Search over pressure for the lattice parameter b of ZrHf2TiO8 (Pmm2)

ZrHf2TiO8 (Pmm2): the pressure that gives a lattice parameter b of 7.11 Å within 0.01 Å is sought. Each run uses MACE-MPA-0 in MACE 0.3.16. The available settings are 0, 1.5, 3 and 4.5 GPa, and no others can be run.

Starting at 0 GPa: 7.16 Å.

As pressure usually shortens the lattice parameters, a value that is too high calls for a step toward 1.5 GPa. That run gives 7.14 Å.

Continuing past the last setting, 3 GPa gives 7.11 Å.

That meets the target of 7.11 Å within tolerance. Search closed after three runs.